Calculations with PBEsol+D3(BJ) (GPAW 26.7.0) were run on one candidate after the other to find which of 13 crystals that contain magnesium has a minimum direct gap of 0.881 eV, with a tolerance of 0.100 eV. Prior to computing the properties, each structure was relaxed with PBEsol.

Below, the candidates are listed together with their mean atomic mass, which is known beforehand.

| candidate | structure | mean atomic mass (u) |
|---|---|---|
| MgZnO2 | P3m1 | 30.42 |
| MgZnO2 | C2/m | 30.42 |
| MgZnO2 | Cm | 30.42 |
| MgCd2Te3 | Imm2 | 105.32 |
| Li6MgF8 | Fm-3m | 14.53 |
| Mg6TeSeS4 | P3m1 | 40.05 |
| MgSiSeC | R3m | 35.84 |
| MgSiAs2 | I-42d | 50.56 |
| MgZnTe2 | P3m1 | 86.22 |
| MgCd5O6 | P31m | 56.86 |
| MgZnO2 | R-3m | 30.42 |
| Mg3TeC | Pm-3m | 42.51 |
| Mg3Zn4CdO8 | Pm | 35.93 |

The choice of candidates was guided by earlier results for crystals that contain magnesium, in which those with a higher mean atomic mass mostly show a smaller minimum direct gap.

1. To begin, Mg6TeSeS4 is taken, giving a minimum direct gap of 1.159 eV.
2. Too high. A crystal with a higher mean atomic mass is chosen, Mg3TeC (42.51 u), and gives 0.912 eV.

Thus Mg3TeC is the crystal sought, with 0.912 eV, found in two runs.